### The lattice parameter b of TiSO5 (Pnma) as a function of pressure

At which pressure does the lattice parameter b of TiSO5 (Pnma) reach 5.201 Å, within 0.005 Å? We answered this with calculations using PBEsol in VASP 6.6.1. Calculations are available only at 0, 1.5, 3, 4.5 and 6 GPa, so the answer is limited to these settings.

At 0 GPa, the starting point, the result is 5.255 Å. Given that pressure usually shortens the lattice parameters, a value that is too high points toward 1.5 GPa, and the run there gave 5.226 Å. From a straight line through the two latest points, the target should lie at about 2.8 GPa. The closest setting, 3 GPa, gives 5.200 Å. This lies within the tolerance around the target of 5.201 Å, so the search ends after three runs.